### Finding the biaxial strain in the (001) plane that gives ZrHfO4 (Pc) a chosen strain normal to the plane

The aim here is to find the biaxial strain in the (001) plane that gives ZrHfO4 (Pc) a strain normal to the plane of 0.4 % within 0.1 %. All calculations were done with PBEsol in the unnamed code. Only -1, -0.5, +0.5 and +1 % can be used as settings.

At +1 %, the first calculation yields −0.7 %. The value so far is too low. Since a crystal that is stretched in a plane usually gets thinner across it, I moved to +0.5 %, which gave −0.4 %.

A straight line through the last two runs reaches the target at about −0.83 %. The nearest available setting is −1 %, which gives 0.7 %. A linear estimate from the last two points gives about −0.59 %, so I chose the nearest available setting, −0.5 %. This yields 0.3 %. This falls within the tolerance, which ends the search after four runs.